Screening of crystals that contain manganese for a target maximum atomic spin moment

A search is made among 14 crystals that contain manganese for a maximum atomic spin moment of 2.84 μB, within 0.06 μB. One candidate at a time is calculated, with optB88-vdW in VASP.

The candidates and their volume per atom, taken from earlier calculations:

| candidate | structure | volume per atom (Å³) |
|---|---|---|
| Mn3AlCo4 | Im-3m | 11.439 |
| MnFeCoSn | F-43m | 13.176 |
| MnAs | Pnma | 14.381 |
| MnRh | CsCl type | 13.828 |
| Sr2MnFeO6 | Fm-3m | 11.289 |
| MnGaFeCo | F-43m | 11.487 |
| MnFe2Pt | P-6m2 | 13.545 |
| KMnF3 | cubic perovskite | 14.758 |
| Mn3AlPt4 | Im-3m | 15.032 |
| MnNi | Amm2 | 11.215 |
| MnFeCoGe | F-43m | 11.537 |
| MnNi6Pt | P4/mmm | 11.726 |
| MnPt | P4/mmm | 15.037 |
| MnAs | zinc blende | 22.008 |

Among crystals that contain manganese, a larger volume per atom has mostly gone with a larger maximum atomic spin moment in earlier results. The choice is guided by this.

The search starts with MnAs (zinc blende), for which a maximum atomic spin moment of 3.43 μB is obtained.

The result is too high, so a crystal with a smaller volume per atom is taken next: MnPt, with 15.037 Å³. It gives 3.79 μB.

Against the rule of thumb, MnPt moved the result away from the target. Clearly the volume per atom is not the only factor, and the search goes on. To bring the result down, MnNi is calculated next, with a smaller volume per atom of 11.215 Å³. It gives 2.31 μB.

A straight line through the last two points meets the target at a volume per atom of about 12.584 Å³. MnFeCoSn is taken as nearest, at 13.176 Å³, and gives 2.85 μB.

This crystal is the one sought, and the search ends.